# Volume per atom of MnAlInNi (P4/mmm) as a function of biaxial strain in the (001) plane

Calculations with MACE-MPA-0 in MACE 0.3.16 are used to identify the biaxial strain in the (001) plane that brings the volume per atom of MnAlInNi (P4/mmm) to 14.93 Å³, within 0.01 Å³. Only the settings 0, +1, +2 and +3 % are accessible to calculation.

The first run, at 0 %, gives 14.64 Å³. The result so far is too low. The relation that stretching a crystal usually gives it more volume determines the side on which the search continues, and the calculation at +2 % yields 14.82 Å³. A straight line through the last two runs reaches the target at about +3.2 %. The nearest available setting is +3 %, which gives 14.93 Å³. With this result the target of 14.93 Å³ is met within the tolerance, and the search is complete.